We want the mean nearest-neighbour distance of ZrSO (P4/nmm) to be 2.379 Å, give or take 0.001 Å. The setting we change is the strain along [110] under uniaxial stress. Each run is an r2SCAN calculation in the unnamed plane-wave code. Pick from -3, -2, -1 and 0 %. Those are the only settings we can run.

The first run, at 0 %, gives 2.381 Å. With the value too high, we look to what we know: stretching a crystal usually moves its atoms apart. This points to -2 %, which gives 2.369 Å. One result at -2 % and one at 0 % bracket the target. So we go to -1 %, in between. It gives 2.378 Å. That is within the tolerance, so the search stops here. To hit exactly 2.379 Å, interpolation between the runs suggests about -0.67 %.